## Search for the biaxial strain in the (001) plane that gives Si3C5 (P-43m) a target mean nearest-neighbour distance

At which biaxial strain in the (001) plane does Si3C5 (P-43m) have a mean nearest-neighbour distance of 1.721 Å? A deviation of up to 0.001 Å is accepted. The search uses WC calculations run in GPAW 26.7.0. No runs can be made at settings other than -2.25, -1.5, -0.75 and 0 %.

The first run is made at -0.75 %. It gives 1.728 Å. Status: the value is too high. Known relation: stretching a crystal usually moves its atoms apart. Next setting: -1.5 %. Result: 1.721 Å. This value is within the tolerance around the target of 1.721 Å. The search is complete after two runs.